Here it is shown how the pressure can be found at which the change in volume per atom of InAs (zinc blende) equals -2.880 % to within 0.200 %. Each run is a calculation with LDA in GPAW 26.7.0. Calculations can be run only at the following settings: 1, 2, 3 and 4 GPa.

First, the calculation is run at 1 GPa, giving -1.572 %. A value that is too high was found at the first setting, which lies at the edge of the available range. All remaining candidates are on one side of it. 3 GPa is therefore chosen, and the result is -4.334 %. By a linear estimate through the last two points, about 1.9 GPa would be needed. The run is therefore made at 2 GPa, the nearest available setting, and gives -3.008 %. The target is therefore met within the tolerance, and the search ends here after three runs.